The question was which of 14 crystals of two elements had an effective electron mass of 0.30 mₑ, within 0.01 mₑ. We calculated the effective electron mass one candidate at a time, with AM05 in VASP. The band gap of every candidate was already known from earlier calculations. Here they are.

```
candidate    structure  band gap (eV)
ZnO           wurtzite          0.796
CdP2            Pna2_1          1.437
MgTe       zinc blende          2.406
AlN           wurtzite          4.184
CaS          rock salt          2.237
ZnTe       zinc blende          1.260
GaP        zinc blende          1.541
ZnTe            P6_422          0.443
NaI          rock salt          3.649
BeTe       zinc blende          1.916
CdTe       zinc blende          0.687
CdSb2           Pna2_1          0.632
BaS2              C2/c          1.572
ZnS           wurtzite          2.245
```

The choice followed earlier results for crystals of two elements. In these, the effective electron mass was mostly larger where the band gap was larger. First came CdSb2. Its effective electron mass was 0.11 mₑ. The value fell short, so we moved to a larger band gap. BeTe, at 1.916 eV, gave 0.35 mₑ. The linear estimate gave a band gap of about 1.649 eV. BaS2, at 1.572 eV, was the nearest candidate left. Its result was 0.42 mₑ. This time the rule of thumb failed. BaS2 was further from the target. So band gap was not all that counted, and we continued. Being above the target, this result points to a smaller band gap. CdTe, with 0.687 eV, was therefore calculated next and gives 0.06 mₑ. A linear estimate placed the target at a band gap of about 1.277 eV. Among the remaining crystals, ZnTe (zinc blende) was closest at 1.260 eV. It came out at 0.09 mₑ. Too low. The next candidate needed a larger band gap. GaP had 1.541 eV and gave 0.31 mₑ. That result lay within the tolerance. This was the crystal looked for, found after six runs.